The question is at which thickness of a film with (11-20) faces the band gap of ZnS (P6_3mc) reaches 2.66 eV, within 0.02 eV. I answer it with PBEsol calculations in VASP. Keep in mind that the setup allows 3.8, 5.7, 7.6 and 9.5 Å and nothing else.

I start at 9.5 Å and get 2.56 eV. A value below the target came from the very first run, which used an extreme setting. Only the settings on the opposite side are left, and 5.7 Å is tried next, giving 2.71 eV. The results at 5.7 Å and 9.5 Å lie on either side of the target, so 7.6 Å is next. It gives 2.66 eV. This meets the target 2.66 eV within the tolerance, so no further runs are needed.

Here are all of those runs in one table, in the order I made them.

| thickness (Å) | band gap (eV) |
|---|---|
| 9.5 | 2.56 |
| 5.7 | 2.71 |
| 7.6 | 2.66 |